Search over share of S replaced by Se for the mean nearest-neighbour distance of HgS (zinc blende)

Looking for the share of S replaced by Se that gives HgS (zinc blende) a mean nearest-neighbour distance of 2.54 Å (within 0.01 Å). Using PBEsol in Quantum ESPRESSO. We can compute at 0, 25, 50, 75 and 100 % and at no other settings.

Run 1, at 25 %, gives 2.57 Å.

Too high. Probe at 0 % to find the direction. It gives 2.55 Å.

This meets the target of 2.54 Å. Done after two runs.